Screening films that contain aluminium by electron affinity

The runs below search 12 films that contain aluminium for one with an electron affinity of 3.468 eV, within 0.070 eV. Candidates are taken in turn, and each is calculated with HSE06@PBE in GPAW. The calculations start from crystal structures that had previously been relaxed with PBEsol. Earlier calculations give the band gap of each candidate, and these values are listed in the following table.

| candidate | crystal structure | film | band gap (eV) |
|---|---|---|---|
| TaAlO4(100) | C2/m | 11.6 Å | 5.9 |
| Al2GaInP4(11-20) | P3m1 | 3.9 Å | 2.8 |
| AlInO3(11-20) | R3c | 5.2 Å | 3.1 |
| Al3Ga2InAs6(010) | Cm | 12.2 Å | 1.5 |
| Al2In3As2P3(010) | Cm | 8.2 Å | 2.0 |
| Al5AsP4(100) | I-4 | 8.7 Å | 1.2 |
| AlInAg2Se4(100) | I-4 | 9.0 Å | 1.5 |
| AlGa4InAs2P4(010) | Cm | 5.9 Å | 0.7 |
| AlGa5N6(10-10) | P31m | 9.5 Å | 3.4 |
| AlGaS3(010) | C2/m | 3.6 Å | 2.6 |
| AlInP2(11-20) | P3m1 | 14.0 Å | 2.0 |
| LiAlF4(110) | P-43m | 8.8 Å | 8.9 |

In earlier results for films that contain aluminium, a smaller electron affinity mostly appears together with a larger band gap, and the search used this relation to decide which candidates to calculate. Calculating AlGaS3(010) first yields an electron affinity of 3.816 eV. That result is too high, so the next candidate is a crystal with a larger band gap: AlGa5N6(10-10), whose band gap is 3.4 eV. It gives 3.450 eV. This crystal is the one that was looked for, and the search stopped here.